Which of 12 crystals of four elements has a band gap of 1.3 eV, within 0.1 eV? We calculate the band gap one candidate at a time with PBE in GPAW 26.7.0. Before these calculations, each structure was relaxed with r2SCAN. Already known for all candidates is the mean atomic mass, shown below.

| candidate | structure | mean atomic mass (u) |
|---|---|---|
| ZrHf2TiO8 | Pmmm | 52.0 |
| KScTi2O6 | Pmm2 | 27.6 |
| GaIn2AsP2 | Cm | 72.7 |
| Sc4Zr2VTe2 | Amm2 | 74.3 |
| ZrTi3Si4Ge4 | C2 | 53.1 |
| SnPb5Se3S3 | C2/m | 124.0 |
| ZrTi2Pb3O9 | Pmm2 | 63.5 |
| AlGaSbP | Pm | 62.4 |
| Mg2ZnCd3Te6 | C222 | 101.4 |
| MgZn4CdO6 | Cm | 41.2 |
| BaCaMg4P4 | P2/m | 39.9 |
| NaAs3H2O9 | P-1 | 26.3 |

Earlier results show that crystals of four elements with a higher mean atomic mass mostly have a smaller band gap. The selection follows this trend.

First, SnPb5Se3S3 is calculated: 0.2 eV. This is too low, so a crystal with a lower mean atomic mass follows: Mg2ZnCd3Te6 (101.4 u), giving 1.3 eV. The search stops here: this is the crystal sought.